Screening crystals that contain hydrogen for a target minimum direct gap

Which of 15 crystals that contain hydrogen has a minimum direct gap of 2.303 eV, within 0.200 eV? To find out, we calculate the minimum direct gap for one candidate after another with HSE06 in VASP 6.6.1. Before these calculations, all structures were relaxed with r2SCAN. We already have the mean atomic mass for all candidates, and it is listed here.

```
candidate         mean atomic mass (u)
BaAsH (R3m)                       71.1
MgHF (P4/nmm)                     14.8
SrAsH (R3m)                       54.5
MgH2 (Pnma)                        8.8
CsP2H5O8 (P-1)                    20.5
Ca2H3NO6 (P-62m)                  16.1
NaH (rock salt)                   12.0
KLaMgH6 (P3m1)                    23.2
PbHBrO (Pnma)                     76.0
BaPH (R3m)                        56.4
SrGaSiH (P3m1)                    46.6
TaNbH2O6 (R-3)                    37.2
KMgBiH6 (P3m1)                    30.9
MgH2 (Pbcn)                        8.8
KMgScH6 (P-6m2)                   12.7
```

Since earlier results for crystals that contain hydrogen show that those with a higher mean atomic mass mostly have a smaller minimum direct gap, we let the mean atomic mass guide which candidate comes next.

Starting with Ca2H3NO6, the minimum direct gap is 5.246 eV. Because the result is too high, we choose BaPH next, whose mean atomic mass of 56.4 u is higher. Its value is 1.994 eV. A linear estimate based on the last two results points to a mean atomic mass of about 52.6 u. Among the candidates still open, SrAsH (54.5 u) is nearest, giving 2.447 eV. This crystal meets the tolerance, and the search closes after three runs.